Question: which of 10 crystals that contain antimony reaches an elastic constant C11 of 103.5 GPa, within 3.0 GPa? I compute candidates one by one using PET-OMat-S+D3(BJ) in UPET. The table below lists the mean nearest-neighbour distance of every candidate, taken from earlier calculations.

| candidate | structure | mean nearest-neighbour distance (Å) |
|---|---|---|
| InSb | wurtzite | 2.8349 |
| B2SbAs | P3m1 | 2.1214 |
| Al5BiSb4 | R3m | 2.6713 |
| Al2GaSbP2 | I-4m2 | 2.4269 |
| Na2SbNO6 | R32 | 1.7122 |
| BiSbI6 | R-3 | 3.0394 |
| CsHgSb | P6_3/mmc | 3.2350 |
| Sb2Se3 | R-3m | 2.8364 |
| BiSbSe3 | R3m | 2.8627 |
| BiSb3Se6 | R3m | 2.8486 |

Within crystals that contain antimony, earlier results link a larger mean nearest-neighbour distance to a lower elastic constant C11 in most cases. I let this steer the search. First, BiSbI6: 25.9 GPa. Since the value falls short, I move to a smaller mean nearest-neighbour distance and choose Al2GaSbP2 (2.4269 Å). The result is 128.1 GPa. From a straight line through the two latest results, the target lies near a mean nearest-neighbour distance of 2.5743 Å. Al5BiSb4, with 2.6713 Å, is closest and gives 93.2 GPa. Search ended without a match. The results and the guiding rule point to a mean nearest-neighbour distance between 2.4269 Å and 2.6713 Å, but none of the remaining candidates falls in that interval. Closest result: Al5BiSb4, with 93.2 GPa.